The aim here is to find the thickness of a film with (100) faces at which the band gap of KCdSb (P4/nmm) equals 0.297 eV to within 0.010 eV. The calculations use PBEsol as implemented in GPAW 26.7.0. The crystal structures used in these calculations had previously been relaxed with r2SCAN. Calculations are available only at 4.8, 9.6, 14.4 and 19.2 Å.

Beginning at 19.2 Å, the calculation returns 0.254 eV. A value that is too low at the extreme setting of the range leaves only one direction open. The search continued with 9.6 Å and obtained 0.303 eV. This meets the target 0.297 eV within the tolerance, and no further run is needed.